## Pressure as a control parameter for the volume per atom of Al6CuPt (P4/mmm)

Calculations at the EAM level with LAMMPS 22 Jul 2025 were used to find the pressure for which the volume per atom of Al6CuPt (P4/mmm) equals 15.24 Å³ to within 0.06 Å³. No runs are possible at settings other than 0, 3, 6 and 12 GPa.

A value of 14.87 Å³ resulted from the initial run at 3 GPa. The value obtained so far was too low. Since pressure lowers the volume per atom, the search moved to 0 GPa, which gave 15.25 Å³. The deviation from the target of 15.24 Å³ is smaller than the tolerance, and the search was stopped at this point.